We have been working through 15 crystals that contain tungsten to find one with a formation energy of -0.796 eV/atom, within 0.100 eV/atom, by calculating the formation energy of each candidate in turn with PBEsol in VASP. For each of the candidates, the mean nearest-neighbour distance is available from previous calculations, as shown below.

| candidate | structure | mean nearest-neighbour distance (Å) |
|---|---|---|
| YbTiWO6 | P4mm | 1.9406 |
| W3MoS12 | P4/mmm | 2.3154 |
| NbCrW2C4 | Pmm2 | 2.1344 |
| ZrTaW2Si4 | Pm | 2.5311 |
| Ta2NbW3C5 | P1 | 2.1235 |
| Ta2VWP4 | P3m1 | 2.4451 |
| Sc3Al3WO12 | R3 | 1.9054 |
| Sr2CaWO6 | I4/m | 2.0871 |
| CoCuW6 | Pm-3 | 2.5047 |
| RuWSi2 | Heusler | 2.5753 |
| WMoSi2Ge2 | Cm | 2.6122 |
| W3SiO8 | Immm | 1.8590 |
| V2W3C5 | P-6m2 | 2.1456 |
| NbAlWC | P-3m1 | 2.2946 |
| WMoC2 | R-3m | 2.1673 |

The selection was guided by the trend seen earlier for crystals that contain tungsten, in which a larger mean nearest-neighbour distance mostly comes with a higher formation energy.

For ZrTaW2Si4, the first candidate, the formation energy turned out to be -0.345 eV/atom. This is too high, so we turned next to a crystal with a smaller mean nearest-neighbour distance, namely Ta2VWP4, whose mean nearest-neighbour distance is 2.4451 Å. It gave -0.860 eV/atom. This is the crystal that was sought, so the search ended here after two runs.